## Search for a given density among crystals of space group I4/mmm

Among 12 crystals of space group I4/mmm, one with a density of 4.45 g/cm³, within 0.20 g/cm³, was sought. Candidates were calculated one after another with PBE, using VASP 6.6.1.

For all candidates, the mean atomic mass was known beforehand:

| candidate | mean atomic mass (u) |
|---|---|
| Sc2SnSe5 | 75.4 |
| ZnIn2Cl4 | 62.4 |
| Si2Sn5 | 92.8 |
| Al2B2N | 17.9 |
| Ca5O | 36.1 |
| MgZr2N2 | 47.0 |
| Ti2Nb2Ge | 70.8 |
| Cd2Ge | 99.1 |
| RbAl3 | 41.6 |
| TaSi5B2 | 42.9 |
| Ga3In2 | 87.8 |
| Ti6Ge | 51.4 |

In earlier results for crystals of space group I4/mmm, those with a higher mean atomic mass tended to have a higher density. Candidates were chosen with this in mind.

First, Si2Sn5 was taken, giving a density of 6.14 g/cm³.

A candidate with a lower mean atomic mass was needed because the result was too high. Ti2Nb2Ge, with 70.8 u, gave 6.38 g/cm³.

Ti2Nb2Ge went against the expected trend, moving away from the target, which showed that more than the mean atomic mass mattered. To bring the value down, TaSi5B2 was calculated next, its mean atomic mass being 42.9 u and thus lower. The result was 4.12 g/cm³.

Drawing a straight line through the previous two results pointed to a mean atomic mass of about 47.0 u. Among those left, MgZr2N2 (47.0 u) was closest. Its result was 4.17 g/cm³.

A candidate with a higher mean atomic mass was needed because the result was too low. Ti6Ge, with 51.4 u, gave 4.57 g/cm³.

The crystal therefore met the requirement, and the search stopped here.